# On the biaxial strain in the (001) plane required for a given mean nearest-neighbour distance of GaInSnO5 (P2/m)

The aim was a mean nearest-neighbour distance of 1.9258 Å for GaInSnO5 (P2/m), to within 0.0010 Å, by adjusting the biaxial strain in the (001) plane. The calculations used PET-MAD-S 1.6 in UPET. The available settings are limited to -4.5, -3, -1.5 and 0 %, so the answer has to be taken from among these.

At 0 %, the calculation gives 1.9504 Å.

Because stretching a crystal usually moves its atoms apart, and the current value is too high, the appropriate next step is -1.5 %. The run there gives 1.9405 Å.

Still short of the target, though moving the right way. A run further along, at -3 %, gave 1.9317 Å.

Drawing a straight line through the two most recent points puts the target near -4.0 %, so the next run is at -4.5 %, the closest setting available, and it yields 1.9253 Å.

The result is within the tolerance, which ends the search after four runs.